The aim here is to find the pressure at which NbW (CsCl type) has a lattice parameter a of 3.1927 Å, give or take 0.0030 Å, using calculations with PBEsol in CP2K. Any answer has to come from a short list, since runs are available at 0, 4, 8 and 16 GPa and nowhere in between.

We begin at 0 GPa, which yields 3.2072 Å.

Because pressure usually shortens the lattice parameters, a value that is too high points towards 4 GPa. Running that setting yields 3.1907 Å. Close enough to the target of 3.1927 Å, that result ends the search.